The search covers 14 crystals that contain silicon and stops at one whose minimum direct gap is 8.1 eV, within 0.3 eV. Calculations use HISS in the unnamed code, one candidate per run.

Earlier calculations provide the mean nearest-neighbour distance for the candidates as follows.

| candidate | mean nearest-neighbour distance (Å) |
|---|---|
| Ru2SiGe (P2_1) | 2.3859 |
| SiPbP2 (I-42d) | 2.4143 |
| CdSiP2 (I-42d) | 2.3225 |
| MgBeSi2As4 (I-4) | 2.3470 |
| MgSiO3 (Cmcm) | 1.8311 |
| Zn2SiSnO6 (R3) | 1.8494 |
| Ca6SiGeO2 (P4/mmm) | 2.5442 |
| HfZn2SiO6 (R3) | 1.8504 |
| SiC (P3m1) | 1.8726 |
| CdSiAs2 (I-42d) | 2.4229 |
| SiPb2O4 (I4/mmm) | 2.0068 |
| Hf2SiGeO8 (I-4m2) | 1.7439 |
| Mg2Si (antifluorite) | 2.7413 |
| Sr2SiO4 (I4/mmm) | 2.0157 |

Among crystals that contain silicon, a larger mean nearest-neighbour distance mostly goes with a smaller minimum direct gap, according to earlier results. This guides the choice of candidates.

1. First calculated is CdSiP2. Its minimum direct gap comes out as 2.3 eV.
2. With the value too low, Hf2SiGeO8 follows, with a smaller mean nearest-neighbour distance of 1.7439 Å. It yields 8.2 eV.

This crystal meets the target of 8.1 eV, found after two runs.